Task: find the strain along [001] under uniaxial stress at which the band gap of NbFeSb (half-Heusler) reaches 0.40 eV, within 0.01 eV. Calculations use PBEsol in Elk. Results can be obtained only for 0, +1.5, +3 and +4.5 %.

Start at 0 %. Result: 0.52 eV. Too high on the first run, which used an end setting. The remaining settings all lie on one side. Next: +3 %. Result: 0.43 eV. A straight line through the last two runs reaches the target at about +4.0 %. The nearest available setting is +4.5 %. It gives 0.40 eV. That meets the target of 0.40 eV within the tolerance. No further runs are needed.